**PdSb (NiAs type): dependence of the density on biaxial strain in the (10-10) plane**

Calculations with PBE in VASP were used to find the biaxial strain in the (10-10) plane that brings the density of PdSb (NiAs type) to 8.88 g/cm³ within 0.01 g/cm³. The computed settings are restricted to 0, +1.5, +3 and +4.5 %.

At 0 %, the first calculation yields 8.98 g/cm³.

Because stretching a crystal usually lowers its density and the present value is too high, setting +1.5 % was taken next. It gave 8.89 g/cm³. The deviation from the target of 8.88 g/cm³ is within the tolerance, and the search ends after two runs.